The question is which of 11 point defects in crystals that contain gallium has a substitution energy of 0.5 eV, to within 0.1 eV. The substitution energy is calculated for one candidate at a time with PBEsol in Quantum ESPRESSO. Earlier calculations give the following values of change in volume per atom for the candidates.

\begin{tabular}{lrrr}
\hline
candidate & crystal structure & defect & change in volume (\%) \\
\hline
AlGaCu2O4 & P-3m1 & Si-doped, cell of 32 atoms & -0.9 \\
Ga3InO6 & R3 & Ge-doped, cell of 40 atoms & 1.1 \\
Sc3Al2GaN6 & Cm & Hg-doped, cell of 24 atoms & 1.9 \\
AlGaInN3 & P3m1 & Ge-doped, cell of 24 atoms & 1.5 \\
InGaZnO4 & R3m & Ge-doped, cell of 28 atoms & 1.2 \\
Ga4In2As5P & Pmm2 & Zn-doped, cell of 24 atoms & -0.4 \\
GaP & zinc blende & Si-doped, cell of 32 atoms & 0.3 \\
Ga5InAs4P2 & P3m1 & Zn-doped, cell of 36 atoms & -0.6 \\
Al2GaF9 & Cmmm & Cl-doped, cell of 24 atoms & 4.5 \\
AlGa3PN3 & P3m1 & Hg-doped, cell of 32 atoms & 1.7 \\
Al2Ga2PN3 & P3m1 & Se-doped, cell of 32 atoms & 1.5 \\
\hline
\end{tabular}

As a guide: in earlier results for point defects in crystals that contain gallium, a larger change in volume per atom usually came with a higher substitution energy. We begin with Si-doped AlGaCu2O4. Its substitution energy is calculated as -0.5 eV. Too low. Moving to a larger change in volume per atom, we try Zn-doped Ga4In2As5P (-0.4 %), which gives 0.7 eV. Linear estimate from the last two results: a change in volume per atom of about -0.5 %. The closest remaining candidate is Zn-doped Ga5InAs4P2, at -0.6 %, which gives 0.5 eV. This crystal is the one sought, and the search ends.